Worked example: the pressure at which MgIn2O4 (spinel) reaches a given band gap

At what pressure does the band gap of MgIn2O4 (spinel) reach 2.08 eV, to within 0.02 eV? We answer this with calculations using PBEsol in GPAW. The settings at which a run can be made are 0, 5, 10 and 15 GPa, and none besides.

We begin at 0 GPa and obtain 1.92 eV.

With the first run made at a limit of the range and its value too low, settings on only one side are left for consideration. 10 GPa is selected next. The result is 2.22 eV.

A linear estimate from the last two runs puts the target at roughly 5.3 GPa. The nearest setting we can use is 5 GPa, and there the result is 2.08 eV.

This meets the target of 2.08 eV within the tolerance, and the search ends after three runs.